Among 13 crystals that contain scandium, I wanted one with a volume per atom of 10.25 Å³, to within 0.20 Å³. The volume per atom was calculated with CHGNet 0.3.0 in the chgnet package for one candidate at a time. The candidates, with their known mean atomic mass:

```
candidate	structure	mean atomic mass (u)
ScAlN2	P4/mmm	25
Sc2AlIn2N5	C2/m	42
Sc2O3	R3m	28
YScSi2O7	C2	27
ScTaPd6	P4/mmm	108
CuScO2	R-3m	35
LaScHf2O7	C2	59
Sc2O3	P-3m1	28
YScGa2O6	P-3m1	37
Lu2ScAlO6	I4/m	52
LaScO3	C2/m	46
Sc2GeTe4	I-4m2	96
LaScZnO4	I4mm	45
```

In earlier results for crystals that contain scandium, the volume per atom is mostly larger when the mean atomic mass is higher. This trend guides the choice.

I began with Sc2O3 (P-3m1) and got 11.27 Å³.

Since the result is above the target, I picked ScAlN2, with a lower mean atomic mass of 25 u. Its result is 10.16 Å³.

This crystal fits the target within the tolerance, and I stopped the search after two runs.